For AgAuPt2 (P2/m) we set out to find the biaxial strain in the (001) plane at which its in-plane stress reaches −5.330 GPa, within 0.500 GPa, by calculation with PBE in CP2K 2026.2. Our runs are restricted to -1.5, -0.75, +0.75 and +1.5 %, which means any answer must come from among these points.

At +0.75 %, the first calculation returned 2.230 GPa. The value obtained so far was too high, and since more stretching needs more tensile stress, the search moved to −0.75 %, which gave −2.503 GPa. From a linear estimate based on the last two runs we expected the target at about −1.65 %, so we ran at −1.5 %, the closest setting available, and obtained −5.293 GPa. This lies within the tolerance, so the search ended here after three runs.